Finding the biaxial strain in the (001) plane that gives Si6Ge5Sn5 (Cm) a chosen density

The density of Si6Ge5Sn5 (Cm) is to be brought to 4.62 g/cm³, within 0.01 g/cm³, by varying the biaxial strain in the (001) plane. Each run is a PBEsol calculation in GPAW 26.7.0. Only the settings 0, +0.75, +1.5 and +2.25 % are available for runs.

A first run at 0 % yields 4.67 g/cm³. So far the value is too high, and stretching a crystal usually lowers its density. Hence the next run uses +1.5 %. Result: 4.58 g/cm³. By a straight line through the last two points, the target lies at about +0.83 %. +0.75 % is nearest and gives 4.62 g/cm³. This matches the target of 4.62 g/cm³ within the tolerance, so the search ends after three runs.

All runs described above, in the order they were made:

| strain (%) | density (g/cm³) |
|---|---|
| 0 | 4.67 |
| 1.5 | 4.58 |
| 0.75 | 4.62 |